**Finding the strain along [100] under uniaxial stress that sets the mean nearest-neighbour distance of Fe3NiP4 (Pm)**

Target: a mean nearest-neighbour distance of 2.2306 Å ± 0.0009 Å for Fe3NiP4 (Pm). Setting varied: strain along [100] under uniaxial stress. Method: optB88-vdW in CP2K. Runs are available only at -1.5, 0, +1.5 and +3 %.

The search starts at 0 %, where the value is 2.2184 Å.

The current value is too low, and stretching a crystal usually moves its atoms apart. This points to +3 % as the next setting. It gives 2.2303 Å.

The run at +3 % gives 2.2303 Å, which meets the target. In total, two runs were needed.